## Selection of a candidate from sheets that contain hafnium on the basis of ionisation energy

The aim of this search is to identify, among 10 sheets that contain hafnium, one whose ionisation energy equals 5.512 eV to within 0.040 eV. Each candidate was calculated individually with the unnamed plane-wave code at the PBE+D3(BJ) level.

The table below gives the mean nearest-neighbour distance of each candidate, taken from earlier calculations.

```
candidate	form	mean nearest-neighbour distance (Å)
HfBrN	single layer	2.334
ZrHfSn2S8	single layer	2.539
Zr3HfSe8	3 layers	2.678
HfPt2S6	single layer	2.416
Zr3HfS8	2 layers	2.549
HfS2	2 layers	2.543
HfSn2SeS5	single layer	2.569
ZrHf2Te2S4	2 layers	2.611
HfSe2	4 layers	2.690
Hf3Se2S4	2 layers	2.563
```

Among sheets that contain hafnium, a larger mean nearest-neighbour distance has in earlier results mostly gone with a lower ionisation energy. The selection of candidates was guided accordingly.

Starting with HfSe2, the calculated ionisation energy is 5.432 eV.

As the result falls short of the target, we turned to Zr3HfSe8, whose mean nearest-neighbour distance is smaller (2.678 Å). The calculated value is 5.486 eV.

This is the crystal sought, identified after two runs.